The volume per atom of CoNiPt2 (Cmmm) is to reach 13.417 Å³ within 0.020 Å³. The biaxial strain in the (010) plane needed is found by calculations with MACE-MPA-0 in MACE 0.3.16. The available settings are limited to -2, -1, 0, +1 and +2 %.

Run 1 at 0 %: 13.503 Å³. −1 % comes next, because the value is too high and stretching a crystal usually gives it more volume. It yields 13.417 Å³. This meets the target: 13.417 Å³ at −1 %, reached in two runs.